Adjusting the share of Mo replaced by V to reach a wanted maximum gap near the Fermi level in MoSe2 (sheet)

We want the share of Mo replaced by V at which MoSe2 (sheet) has a maximum gap near the Fermi level of 1.231 eV. A deviation of up to 0.090 eV is acceptable. The calculations use r2SCAN in VASP 6.6.1. The allowed settings are 0, 8.33, 14.29 and 25 %, and no others.

Start with a run at 14.29 %. This gives 1.002 eV. This is too low. One run alone does not tell us which way to go, so we try 25 %. It gives 0.725 eV.

The linear estimate is 5.4 %. Of the available settings, 8.33 % is nearest. It yields 1.444 eV. No available setting meets the tolerance. The target 1.231 eV falls between the results for 8.33 % and 14.29 %, which are neighbours. We report 8.33 % as the closest, giving 1.444 eV. Linear interpolation puts the target near 11.2 %.